Using CHGNet 0.3.0 in the chgnet package, we look for the pressure that brings the density of Y2GaIn2As (Amm2) to 6.42 g/cm³, within 0.01 g/cm³. We restrict the search to 0, 0.5, 1 and 1.5 GPa, since these are the only settings at which a run is possible.

A first calculation at 0 GPa gives 6.35 g/cm³. The last value is too low, and pressure raises the density. So we step to 1 GPa, where the calculation returns 6.52 g/cm³. If we draw a straight line through the last two results, it hits the target near 0.41 GPa. At 0.5 GPa, the nearest setting, we obtain 6.43 g/cm³. This result meets the target within the tolerance, and the search ends.

Here are all the runs from this section, in the order we carried them out.

| pressure (GPa) | density (g/cm³) |
|---|---|
| 0 | 6.35 |
| 1 | 6.52 |
| 0.5 | 6.43 |